## Volume per atom of TaNbO5 (Cm) as a function of biaxial strain in the (001) plane

The aim is to find the biaxial strain in the (001) plane at which the volume per atom of TaNbO5 (Cm) equals 17.24 Å³ to within 0.01 Å³. Calculations were performed with r2SCAN in VASP. Calculations are available only at -2.25, -1.5, -0.75 and 0 %.

A first run was made at 0 %. It gives 17.30 Å³. It is known that stretching a crystal usually gives it more volume. As the value so far is too high, the next run used −1.5 % and yielded 17.23 Å³. The result agrees with the target of 17.24 Å³ within the tolerance, so no further runs were made. Exactly 17.24 Å³ is expected at about −1.286 %, as interpolated between the runs.